A search among films with (100) faces that contain carbon for a chosen surface energy

Here the question is which of 17 films with (100) faces that contain carbon reaches a surface energy of 1.4 J/m², give or take 0.1 J/m². The surface energy is computed for one candidate at a time, with r2SCAN in VASP. Earlier calculations provide the mean nearest-neighbour distance of all candidates, listed here.

| candidate | crystal structure | film | mean nearest-neighbour distance (Å) |
|---|---|---|---|
| Nb2C(100) | Pnma | 16.3 Å | 2.16 |
| LuNi2B2C(100) | I4/mmm | 6.9 Å | 1.82 |
| Li2CN2(100) | I4/mmm | 7.3 Å | 1.54 |
| TiMoC(100) | I-4m2 | 4.2 Å | 2.05 |
| CO2(100) | P4_12_12 | 4.0 Å | 1.24 |
| Mo2SiC(100) | Pmn2_1 | 8.9 Å | 2.12 |
| Sc3CoC4(100) | Immm | 6.8 Å | 1.82 |
| CsCSN(100) | Pnma | 4.1 Å | 1.77 |
| Si7C(100) | C2/m | 7.5 Å | 2.06 |
| Hf2SiC(100) | Imm2 | 6.2 Å | 2.16 |
| Si3GeC2(100) | I-4m2 | 6.5 Å | 1.93 |
| Ta2W2CN3(100) | Imm2 | 5.8 Å | 2.10 |
| Nb3MoCN2(100) | I4mm | 6.5 Å | 2.09 |
| Si4SnC(100) | Imm2 | 7.1 Å | 2.15 |
| Nb2CN(100) | Imm2 | 7.4 Å | 2.13 |
| YNi2B2C(100) | I4/mmm | 3.5 Å | 1.80 |
| YC2(100) | I4/mmm | 9.1 Å | 1.68 |

Among films with (100) faces that contain carbon, a larger mean nearest-neighbour distance has mostly gone with a higher surface energy in earlier results. This guides which candidate to try next. First, Ta2W2CN3(100) is calculated, with a result of 3.1 J/m². Because the last result is too high, the next choice is CsCSN(100), a crystal with a smaller mean nearest-neighbour distance (1.77 Å). It gives 0.1 J/m². We next take Si3GeC2(100), whose mean nearest-neighbour distance of 1.93 Å is closest to the linear estimate of 1.91 Å from the last two results. It gives 1.4 J/m². This matches the target of 1.4 J/m² within the tolerance, so this crystal is the one we were looking for, found after three runs.